## Locating the strain along [001] under uniaxial stress at which ZrWC2 (Pmm2) attains a given Fermi velocity

Using Elk with PBE, we determine the strain along [001] under uniaxial stress at which the Fermi velocity of ZrWC2 (Pmm2) comes to 2.99 ×10⁵ m/s, allowing a tolerance of 0.01 ×10⁵ m/s. The crystal structures had been relaxed with r2SCAN before these calculations. Runs are limited to -3, -2, -1 and 0 %, and no intermediate settings are available.

The first run, at 0 %, gives 2.91 ×10⁵ m/s.

At the extreme setting used first, the value was too low. Settings on one side are therefore the only ones left, and -2 % was tried next. It gave 2.99 ×10⁵ m/s. The result is within the tolerance of the target value, so no further runs are needed.